**Picking one of the crystals that contain lanthanum by its maximum zone-centre phonon frequency without LO shift**

Out of 12 crystals that contain lanthanum, I wanted one whose maximum zone-centre phonon frequency without LO shift came to 373.0 cm⁻¹ within 30.0 cm⁻¹. I ran PBEsol calculations in VASP, one candidate after another. Values of bulk modulus for all candidates were available from earlier calculations, as follows:

```
candidate	bulk modulus (GPa)
La2Br3Cl3 (P-6)	34.20
LaTl (CsCl type)	54.42
LaLuSc2O6 (R3)	152.68
LaRu2P2 (I4/mmm)	124.78
LaYSi2O7 (C2)	127.66
NaLi2LaP2 (P-3m1)	53.65
NaLaMg4P4 (P2/m)	58.25
LaIr2 (cubic Laves)	196.33
La2Bi (I4/mmm)	53.06
La2Pd2Bi (P4/mbm)	81.30
LaNbO4 (C2/c)	129.21
LaSc2BiO6 (R3)	127.00
```

In earlier results for crystals that contain lanthanum, the maximum zone-centre phonon frequency without LO shift was mostly higher when the bulk modulus was higher, which I used to pick the next candidate. First I calculated LaNbO4. Its maximum zone-centre phonon frequency without LO shift was 784.6 cm⁻¹. That was too high, so I took a crystal with a lower bulk modulus next: NaLaMg4P4, with a bulk modulus of 58.25 GPa. It gave 344.5 cm⁻¹. That was within the tolerance of the target, so this crystal was the one I was looking for.